This search goes through 10 films with (11-20) faces, calculating one ionisation energy at a time with PBE in the unnamed plane-wave code, until one comes within 0.07 eV of 5.44 eV. The band gap of each candidate is known from earlier calculations and is listed below.

| candidate | crystal structure | film | band gap (eV) |
|---|---|---|---|
| ZnHg2SeS2(11-20) | P3m1 | 10.4 Å | 0.781 |
| Si2Sn(11-20) | P3m1 | 8.3 Å, H-capped | 1.225 |
| MgCdTe2(11-20) | R3m | 7.0 Å | 1.853 |
| GeSn4C3(11-20) | P3m1 | 3.8 Å | 0.632 |
| ScAlO3(11-20) | R3c | 7.7 Å | 3.736 |
| Zn2Hg2TeSe2S(11-20) | R3m | 10.7 Å | 0.823 |
| AlGaIn2P4(11-20) | P3m1 | 4.0 Å | 2.050 |
| Si3Ge(11-20) | P3m1 | 7.8 Å, H-capped | 1.690 |
| ScInO3(11-20) | R3c | 8.2 Å | 1.978 |
| Al4GaAs4P(11-20) | R3m | 6.0 Å | 0.387 |

The choice of candidate is guided by earlier results for films with (11-20) faces, in which a larger band gap mostly came with a higher ionisation energy. The search starts with AlGaIn2P4(11-20), which gives 5.73 eV. Since the result is above the target, we look for a smaller band gap. Si3Ge(11-20), at 1.690 eV, gives 4.85 eV. The linear estimate from the last two results is a band gap of about 1.931 eV. The closest remaining candidate is ScInO3(11-20), with 1.978 eV, and it yields 6.55 eV. Drawing a straight line through the previous two points, the target should be near a band gap of 1.790 eV. The nearest remaining candidate is MgCdTe2(11-20), at 1.853 eV, which gives 5.49 eV. With a result this close to 5.44 eV, this crystal is the answer, found after four runs.